Locating the biaxial strain in the (001) plane at which GaInAs2 (P-4m2) reached the desired minimum direct gap

In this section, the biaxial strain in the (001) plane was sought at which the minimum direct gap of GaInAs2 (P-4m2) reached 0.32 eV to within 0.01 eV. The runs were made with r2SCAN in VASP. Calculations could be performed at -1.5, -0.75, 0, +0.75 and +1.5 %, and at these settings alone.

At 0 %, the first calculation yielded 0.29 eV.

As the result lay below the target and the direction was not yet known, a second run was made at -1.5 %. This gave 0.34 eV.

By a linear estimate through the last two points, the target lay at about -0.90 %. At -0.75 %, the nearest setting that could be used, the result was 0.32 eV.

It fell within the tolerance, so the search stopped at this point.